The aim is to find, among 10 films that contain tin, one with a surface energy of 1.13 J/m² ± 0.02 J/m². Candidates are calculated one by one with LDA in VASP 6.6.1. The following table gives the mean nearest-neighbour distance of every candidate. The values come from earlier calculations.

| candidate | crystal structure | film | mean nearest-neighbour distance (Å) |
|---|---|---|---|
| Mg2Sn(10-10) | P-62m | 4.9 Å | 2.97 |
| Ni3Sn4(001) | C2/m | 14.9 Å | 2.52 |
| HfSnS3(010) | Pnma | 5.5 Å | 2.44 |
| SiGeSnN4(010) | P2_1/m | 6.2 Å | 1.75 |
| TiSnO4(100) | I-4m2 | 5.7 Å | 1.90 |
| PtSn2(111) | fluorite | 15.1 Å | 2.75 |
| HfSnO4(100) | Cmmm | 6.7 Å | 1.99 |
| SnSeS(110) | I4_1md | 5.3 Å | 2.51 |
| Ag2PdSn(100) | Pmmn | 9.2 Å | 2.74 |
| MgSnO3(0001) | R-3 | 4.6 Å | 1.92 |

Among films that contain tin, earlier results link a larger mean nearest-neighbour distance to a lower surface energy in most cases. We use this to choose.

1. PtSn2(111) is calculated first. The surface energy is 0.71 J/m².
2. Too low. Next is HfSnS3(010), whose mean nearest-neighbour distance is smaller at 2.44 Å. The result is 0.81 J/m².
3. This is too low. A crystal with a smaller mean nearest-neighbour distance is next: HfSnO4(100), with 1.99 Å. It gives 1.09 J/m².
4. A straight line through the last two results puts the target at a mean nearest-neighbour distance of about 1.93 Å. Of those left, MgSnO3(0001) is nearest, with 1.92 Å. It gives 1.12 J/m².

That is within the tolerance, so this crystal is the one sought. The search took four runs.